Among 9 crystals that contain calcium, a crystal with a Debye temperature of 342.77 K, within 20.00 K, is sought. The candidates are calculated individually with PBE in Quantum ESPRESSO.

The volume per atom of each candidate is known from earlier calculations and is listed below.

| candidate | structure | volume per atom (Å³) |
|---|---|---|
| Ca3PI3 | Pm-3m | 34.022 |
| CaTiO3 | cubic perovskite | 11.703 |
| CaTaO3 | cubic perovskite | 13.025 |
| CaF2 | fluorite | 13.926 |
| RbKCa2F6 | Fm-3m | 18.133 |
| CaO | rock salt | 14.090 |
| CaPd | CsCl type | 22.051 |
| CaGa2P2 | P6_3/mmc | 21.432 |
| Ba2CaMoO6 | Fm-3m | 15.116 |

Previous calculations on crystals that contain calcium show that a lower Debye temperature is mostly found together with a larger volume per atom. The next candidate is chosen with this in mind.

The first candidate is CaO, with a Debye temperature of 646.60 K. The value lies above the target. Moving to a larger volume per atom, the next choice is CaPd (volume per atom: 22.051 Å³), with the result 231.87 K. From the last two results, a straight line indicates a volume per atom of roughly 19.922 Å³. CaGa2P2, whose volume per atom of 21.432 Å³ is nearest among those left, gives 418.85 K. The search ends without a match. Based on the results so far and the rule guiding the search, the wanted crystal should have a volume per atom between 21.432 Å³ and 22.051 Å³, yet none of the untried candidates falls in that range. The closest result was that of CaGa2P2, at 418.85 K.